This search looks for the pressure at which BaClF (P4/nmm) has a volume per atom of 21.214 Å³, within 0.090 Å³. Each run uses LDA in GPAW. Runs are available only at 0, 1.5, 3 and 6 GPa.

The first setting is 3 GPa. It gives 20.728 Å³. So far the result is too low. Because pressure lowers the volume per atom, the search moved to 0 GPa. That run gave 21.737 Å³.

A straight line through the last two results meets the target near 1.6 GPa. The run at 1.5 GPa gives 21.198 Å³. The search finished after three runs. The last result is within the tolerance.